**Adjusting the biaxial strain in the (001) plane until Sn8Pb2Te5Se5 (Cm) has the wanted volume per atom**

The task is to find the biaxial strain in the (001) plane at which Sn8Pb2Te5Se5 (Cm) has a volume per atom of 30.352 Å³, within 0.040 Å³. I use PET-MAD-S 1.6 calculations in UPET 0.3.1 for it. I can run the calculations at -2.4, -1.6, -0.8 and 0 % and at no other settings.

Starting at 0 %, I get a value of 30.840 Å³.

So far the value comes out too high. I choose -0.8 % next because stretching a crystal usually gives it more volume, and it gives 30.594 Å³.

A straight line through the last two runs reaches the target at about -1.59 %. The nearest setting available is -1.6 %, and it gives 30.334 Å³.

This lies within the tolerance, so I stop the search.